# Which of the crystals of space group P3m1 comes closest to a target density?

Which of 11 crystals of space group P3m1 has a density of 9.4 g/cm³, within 0.2 g/cm³? The density is calculated with r2SCAN+rVV10 in VASP 6.6.1, one candidate at a time. The following table gives the known mean atomic mass of each candidate.

```
candidate	mean atomic mass (u)
WSnSe4	103.1
Ga2In2SbN3	66.6
Pd3TeSe5	93.5
GaAlSb2	85.1
Ge2BiSbS5	70.7
TaVMo	109.3
Si3Ge2PbC2	57.6
Si3GeC2	30.2
ReWTeSe3	122.4
Ga3InAsP3	61.5
W4Se5S3	102.2
```

We can be guided by a trend seen before in crystals of space group P3m1: those with a higher mean atomic mass mostly have a higher density.

A calculation for Ge2BiSbS5 comes first and yields 5.2 g/cm³. We are below the target, so we move to ReWTeSe3, with a higher mean atomic mass of 122.4 u. Its result is 9.4 g/cm³. This is the crystal we were looking for, so the search ends after two runs.